Task: pick out, from 12 crystals of three elements, one with a minimum direct gap of 1.5 eV (within 0.1 eV). The minimum direct gap comes from LAK runs in VASP, one crystal per run. The geometries come from an earlier relaxation with PBE+D3(BJ).

The table below gives the known mean atomic mass of each candidate.

```
candidate        mean atomic mass (u)
Pt2SnS6 (P-3m1)                 77.91
HgICl (P-4m2)                  120.98
MoSnS4 (P-6m2)                  57.15
W2Te3Se (P3m1)                 138.24
Ga2SeS (P6_3mc)                 62.62
BiSbS3 (Cm)                     85.38
WMo3S8 (P-6m2)                  60.68
Ga3InTe4 (P3m1)                104.30
Ge2CO2 (I-4m2)                  37.85
Hg2SiO4 (Fddd)                  70.47
MoSeS (R3m)                     68.99
MgSnO2 (P4mm)                   43.75
```

We use a rule from earlier results for crystals of three elements. A higher mean atomic mass usually comes with a smaller minimum direct gap. This guides the choice.

Our first choice is Ga2SeS. The calculation gives 2.0 eV. Too high. The next candidate should have a higher mean atomic mass. We take Ga3InTe4 (104.30 u), which gives 1.0 eV. Drawing a straight line through the last two results suggests a mean atomic mass of about 83.46 u. Next is BiSbS3, which comes nearest with 85.38 u. It returns 1.2 eV. Too low. The next candidate should have a lower mean atomic mass. We take MoSeS (68.99 u), which gives 1.8 eV. The last two results, joined by a straight line, point to a mean atomic mass of roughly 77.19 u. Next: Pt2SnS6 (77.91 u), result 1.5 eV. That is the crystal we wanted. It took five runs.